Search over biaxial strain in the (0001) plane for a target in-plane stress of Ga4CdSb4Se (R3m)

Using VASP with HSE06, we change the biaxial strain in the (0001) plane for Ga4CdSb4Se (R3m) until its in-plane stress lies within 0.2 GPa of 1.7 GPa. No setting other than -1.6, -0.8, +0.8 and +1.6 % can be run.

The run at +0.8 % comes first and returns 0.9 GPa. So far the result is too low, and more stretching needs more tensile stress. The search therefore moves to +1.6 % and obtains 1.8 GPa. That meets the target 1.7 GPa within the tolerance. Search complete after two runs. By interpolation, the setting for exactly 1.7 GPa is about +1.511 %.